Locating the biaxial strain in the (100) plane at which CsRbCl8 (Pc) reaches a set in-plane stress

We want the biaxial strain in the (100) plane at which CsRbCl8 (Pc) has an in-plane stress of 0.032 GPa, to within 0.008 GPa. The runs use PBE in CP2K. The available settings are -1.5, -0.75, +0.75 and +1.5 %. There are no runs at any other setting.

At -0.75 %, the result is -0.047 GPa. The value so far is too low. Since more stretching needs more tensile stress, the next setting to try is +1.5 %, on the side that this points to. It gives 0.069 GPa. Draw a straight line through the last two points: it hits the target near +0.78 %. We take +0.75 %, the closest setting, and get 0.030 GPa. This lies within the tolerance of the target, and the search is done.